Shear strain between [100] and [010] as a handle on the band gap of MnCrCdO4 (C2/c)

The task is to find the shear strain between [100] and [010] that brings the band gap of MnCrCdO4 (C2/c) to 0.43 eV, within 0.01 eV, using PBEsol in VASP. The runs available to us cover 0, +1.8, +3.6 and +5.4 %, and nothing in between.

First we try 0 %, which gives 0.56 eV. Look at where we started: an end of the range, and the value was already too high. Only one direction is left, so we go to +3.6 %, which gives 0.48 eV. If the change were linear, the target would be at about +5.8 %. Nearest to that is +5.4 %, and the run there gives 0.43 eV. That is within the tolerance, so we stop.